This section determines the pressure at which CoSi2 (fluorite) attains a mean nearest-neighbour distance of 2.282 Å, within 0.001 Å, using PBEsol calculations carried out in Quantum ESPRESSO 7.5. Calculations are available at 0, 1.5, 3 and 4.5 GPa and at no other settings.

At 0 GPa, the starting point, the result is 2.300 Å. It is known that pressure usually brings the atoms closer together. Given a value that is too high, the search turns to 1.5 GPa, where the result is 2.294 Å. The linear estimate from the last two runs is about 4.5 GPa, and the nearest available setting, 4.5 GPa, yields 2.283 Å. That is close enough to the target of 2.282 Å, so no further run is needed.